### The biaxial strain in the (100) plane that gives VMnB4 (Pmmm) a chosen mean nearest-neighbour distance

Here, PBE calculations in GPAW locate the biaxial strain in the (100) plane that gives VMnB4 (Pmmm) a mean nearest-neighbour distance of 1.9166 Å to within 0.0030 Å. Only the settings -2.4, -1.2, 0, +1.2 and +2.4 % are available for this search.

The first run, at -1.2 %, gives 1.8887 Å.
The current value is too low. It is known that stretching a crystal usually moves its atoms apart. This points the search to +1.2 %, and the run there gives 1.9163 Å.
This lies within the tolerance, so the search stops here.